# Tuning the lattice parameter a of InSb (zinc blende) through the share of In replaced by Hg

The aim here is to find the share of In replaced by Hg at which InSb (zinc blende) has a lattice parameter a of 6.4865 Å, to within 0.0020 Å, using PBEsol in VASP 6.6.1. The choice is restricted to the settings 0, 6.25, 12.5 and 25 %, since runs are possible at these values only.

The search begins at 6.25 %, with a result of 6.5157 Å.
The value is above the target. One run alone cannot tell us the direction, so we try 0 % next and obtain 6.5219 Å.
That step led away from the target. Trying 25 %, on the opposite side, gives 6.4873 Å.
This meets the tolerance, and the search ends here, having taken three runs in total.